How the electron affinity of MoSe2 (single layer) depends on strain along the line at right angles to a shortest lattice vector under uniaxial stress

The question is at which strain along the line at right angles to a shortest lattice vector under uniaxial stress the electron affinity of MoSe2 (single layer) reaches 3.843 eV, within 0.008 eV. I answered it with PBEsol calculations in VASP. The runs are limited to -1.2, 0, +1.2 and +2.4 %.

Starting at 0 %, I got 3.775 eV. That lies below the target. A second run at +2.4 % was needed to find the direction. It gives 3.914 eV.

A linear estimate through the last two runs points to about +1.2 %. +1.2 % is the nearest setting available, and it gives 3.845 eV. That is within the tolerance, so the search stops here.